## Finding a target surface energy among films with (100) faces

Question: which of these 9 films with (100) faces reaches a surface energy of 0.8 J/m², within 0.1 J/m²? We answer it with PBEsol+D3(BJ) in SIESTA, one candidate per run. Earlier calculations give the mean nearest-neighbour distance of each candidate. The table lists them.

| candidate | crystal structure | film | mean nearest-neighbour distance (Å) |
|---|---|---|---|
| Si3GeO8(100) | Cmmm | 9.1 Å | 1.753 |
| SbO2(100) | C2/c | 8.7 Å | 2.033 |
| AlIn2Sb3(100) | I-4m2 | 9.2 Å | 2.741 |
| ZnO(100) | P4_2/mnm | 8.3 Å | 1.893 |
| ZnCdO2(100) | Pmn2_1 | 6.8 Å | 1.983 |
| Zn3SeS2(100) | Imm2 | 9.6 Å | 2.314 |
| In2PBr(100) | Pmn2_1 | 4.1 Å | 2.641 |
| ZnHgF4(100) | Cmmm | 7.0 Å | 2.089 |
| Cd2TeSe(100) | Pmn2_1 | 6.7 Å | 2.656 |

This rule holds for films with (100) faces in earlier results: if the mean nearest-neighbour distance is larger, the surface energy is mostly lower. It guides the search.

We start with ZnCdO2(100). Its surface energy comes out as 1.4 J/m².

Too high. We move to a larger mean nearest-neighbour distance and choose Zn3SeS2(100), whose mean nearest-neighbour distance is 2.314 Å. The result is 0.8 J/m².

So this crystal is the one we wanted. We stop.